### Crystals of space group Imm2: selection by band gap

Among 13 crystals of space group Imm2, a crystal with a band gap of 4.89 eV, to within 0.20 eV, was sought. Candidates were calculated one after another with GLLB-SC, using GPAW. The crystal structures had been relaxed beforehand with r2SCAN. The following table gives the mean atomic mass of each candidate, which was known before the search began.

```
candidate,mean atomic mass (u)
Ga2BP3,40.53
ZnCdHgTe3,126.86
BaSi6N8,27.86
Al2GaAs3,58.08
Si3Ge3N8,29.59
B3SbAs2,50.67
ZnCd2Te2Se,104.06
BeCd2SeS2,62.82
SiGeO4,27.45
Hf3Si3N8,52.27
Zn2BeSeS2,47.14
Si4GeSn,50.61
P3N5,20.37
```

In earlier results for crystals of space group Imm2, crystals whose mean atomic mass was higher mostly had a smaller band gap. Candidates were chosen with this in mind.

The search began with ZnCd2Te2Se, which gave a band gap of 1.20 eV.

The value lay below the target, so the search moved to a lower mean atomic mass. For B3SbAs2, with 50.67 u, the calculation gave 1.24 eV.

As the value fell short of the target, the next candidate was P3N5, whose mean atomic mass was lower at 20.37 u. The result was 4.96 eV.

This crystal matched the target of 4.89 eV, and the search ended after three runs.